Using LDA in CP2K, we vary the biaxial strain in the (10-10) plane for Al2GaN3 (P-3m1) until its density comes to 5.22 g/cm³, within 0.01 g/cm³. The set of possible settings is limited to 0, +1.2, +2.4 and +3.6 %.

The search begins with a run at +3.6 %, which gives 5.12 g/cm³.

The current result is too low. We know that stretching a crystal usually lowers its density, so we move to +2.4 %, and the value there is 5.22 g/cm³. The result lies within the tolerance, and the search is done after two runs.